### Finding the biaxial strain in the (010) plane at which Mo2TeSe3 (Imm2) reaches a target mean nearest-neighbour distance

To find the biaxial strain in the (010) plane that brings the mean nearest-neighbour distance of Mo2TeSe3 (Imm2) to 2.569 Å (tolerance 0.001 Å), we ran a series of PBE+D3(BJ) calculations in VASP. Only the settings -0.75, 0, +0.75 and +1.5 % are accessible in the present set of runs.

A first calculation at 0 % results in 2.559 Å. At this stage the result was too low. It is known that stretching a crystal usually moves its atoms apart, so +0.75 % was chosen next, giving 2.564 Å. Linear estimation from the last two results places the target near +1.50 %, so we ran +1.5 %, which yields 2.569 Å. This lies within the tolerance, and the search for 2.569 Å ended after three runs.